### Which of the crystals of two elements comes closest to the wanted band gap

We want to find, among 15 crystals of two elements, one whose band gap is 3.369 eV to within 0.100 eV. Each candidate is calculated in turn with HSE03 in VASP. The geometries were taken from an earlier relaxation with PBE+D3(BJ).

Each candidate's mean atomic mass is known in advance, as shown in the following table.

```
candidate          mean atomic mass (u)
HfSe2 (Pa-3)                     112.14
Sb10Te3 (R-3m)                   123.11
TiCl4 (P2/c)                      37.93
ZrCl4 (P2/c)                      46.60
Sb2S3 (C2/m)                      67.94
SbTe (P6_3/mmc)                  124.68
Sb2Te3 (R-3m)                    125.26
ZrSe2 (CdI2 type)                 83.06
NbS2 (P6_3/mmc)                   52.34
CdSe (wurtzite)                   95.69
MoS2 (P6_3/mmc)                   53.36
MoSe2 (P6_3/mmc)                  84.63
InSe (P-6m2)                      96.90
SnCl4 (P2/c)                      52.10
PtSe2 (CdI2 type)                117.67
```

For crystals of two elements, earlier results suggest that the mean atomic mass and the band gap mostly move in opposite directions, so those with a higher mean atomic mass tend to have a smaller band gap. This guides the choice. The search begins with SbTe, at 0.000 eV. Because the result is too low, we choose NbS2 next, whose mean atomic mass of 52.34 u is lower. Its value is 0.000 eV. Below target. A candidate with a lower mean atomic mass is taken: TiCl4, mean atomic mass = 37.93 u, giving 3.388 eV. With this result the search is complete, as this crystal is the one we set out to find.